### Search among crystals that contain thallium for a target electronic permittivity

Calculations with PBE in the unnamed plane-wave code are made for one candidate after another, to find which of 11 crystals that contain thallium has an electronic permittivity of 2.55 within 0.20. Values of band gap from prior calculations are available for all candidates:

| candidate | band gap (eV) |
|---|---|
| TlPbI3 (Cmcm) | 2.2 |
| LiInTl2F6 (Fm-3m) | 4.1 |
| RbTlSnF6 (P3m1) | 4.9 |
| TlAuSnF6 (P3m1) | 1.7 |
| CsTlPtBr3Cl3 (R3m) | 1.6 |
| KTlSnF6 (P3m1) | 4.7 |
| TlI (rock salt) | 2.2 |
| Tl3AsS3 (R3m) | 1.2 |
| InTlPb2I6 (Amm2) | 2.0 |
| Y3ZnTlP4 (P-43m) | 1.1 |
| InTlBrCl (P4mm) | 1.7 |

Earlier results for crystals that contain thallium show that those with a larger band gap mostly have a lower electronic permittivity. This guides the choice of candidates.

For the first candidate, TlPbI3, the electronic permittivity is found to be 6.19. Since the result is too high, KTlSnF6 is chosen next for its larger band gap of 4.7 eV. The result is 2.46. The crystal therefore meets the requirement, and the search stops after two runs.